### Locating a target value of band gap among crystals that contain hydrogen

We sought, among 10 crystals that contain hydrogen, a crystal with a band gap of 3.76 eV, within 0.10 eV. The band gap was calculated for one candidate at a time with PBEsol in Quantum ESPRESSO.

Each candidate's volume per atom is already known from earlier calculations, and the values are tabulated as follows.

```
candidate        volume per atom (Å³)
LiNiH2 (P4/mmm)                   6.2
NaH (rock salt)                  13.8
VAlHN2 (P-6m2)                    8.8
NaLi2H3 (P-3m1)                   9.8
RbMgHBr2 (Pmmm)                  23.9
CaH2 (Pnma)                      11.4
LaH (NiAs type)                  17.1
Ca2HN (P-3m1)                    15.7
SrHCl (P4/nmm)                   18.8
KNa3H4 (Pm-3m)                   16.1
```

Among crystals that contain hydrogen, a larger volume per atom has in earlier results mostly gone with a larger band gap. The selection of candidates was guided accordingly.

The first candidate is VAlHN2, for which the band gap comes out at 0.00 eV. As the result falls short of the target, we turned to SrHCl, whose volume per atom is larger (18.8 Å³). The calculated value is 3.75 eV. This crystal is therefore the one sought, and the search ends here.